I looked for a crystal among 8 crystals of space group Cm whose band gap is 1.4 eV to within 0.1 eV, computing one at a time with PBE in VASP. All structures had been relaxed with PBEsol before these runs. Known mean atomic mass of each candidate:

| candidate | mean atomic mass (u) |
|---|---|
| Hf2CoNiPt2Si4 | 98 |
| Ni7PtSiGe7 | 71 |
| ScAlGa2In2N6 | 44 |
| Mg2CdHgTe4 | 109 |
| ScAl4InN6 | 29 |
| Sc2SiGeO7 | 28 |
| Mg5Se2S3 | 38 |
| Al2CoNi | 43 |

Going by past results for crystals of space group Cm, those with a higher mean atomic mass mostly show a smaller band gap, and the candidate is chosen accordingly.

1. First candidate Sc2SiGeO7, result 4.5 eV.
2. Above the target. A higher mean atomic mass is tried with Hf2CoNiPt2Si4 (98 u), which gives 0.0 eV.
3. Joining the last two results by a straight line, the target falls at a mean atomic mass of about 76 u. Next is Ni7PtSiGe7, at 71 u: 0.0 eV.
4. Too low. A lower mean atomic mass should help, so the next candidate is ScAlGa2In2N6, with a mean atomic mass of 44 u. It gives 1.4 eV.

It matches 1.4 eV, which ends the search after four runs.